# Among mercury-doped crystals, a crystal with the wanted substitution energy

The question for this entry: which of 10 mercury-doped crystals has a substitution energy of 3.4 eV, within 0.2 eV? We calculate the substitution energy with PBEsol in VASP, one candidate at a time. For each candidate, the distance to the site's neighbours is known from earlier calculations and is given in the following table.

```
candidate     crystal structure                      defect  mean distance to neighbours (Å)
Al2Pt              antifluorite  Hg-doped, cell of 24 atoms                            2.685
AlAgS2                    I-42d  Hg-doped, cell of 32 atoms                            2.507
Li2GaIr                   F-43m  Hg-doped, cell of 32 atoms                            2.669
YAlN2                      R-3m  Hg-doped, cell of 28 atoms                            2.402
La2Al3In                   Pmm2  Hg-doped, cell of 24 atoms                            2.709
AlGa3PN3                   P3m1  Hg-doped, cell of 32 atoms                            2.250
Al2In3Sb3As2                R3m  Hg-doped, cell of 30 atoms                            2.735
InAg5                      Pmm2  Hg-doped, cell of 24 atoms                            2.968
BaMg2Tl                 Heusler  Hg-doped, cell of 32 atoms                            3.199
LiTaO3                      R3c  Hg-doped, cell of 40 atoms                            2.552
```

A useful guide for mercury-doped crystals: in earlier results, a larger distance to the site's neighbours mostly came with a lower substitution energy. We choose candidates with this in mind. We begin with Hg-doped Al2Pt and obtain 1.6 eV. That is too low, so next we take a crystal with a smaller distance to the site's neighbours: Hg-doped AlAgS2, whose distance to the site's neighbours is 2.507 Å. It gives 3.4 eV. That is close enough to 3.4 eV, and this crystal is the one we were after.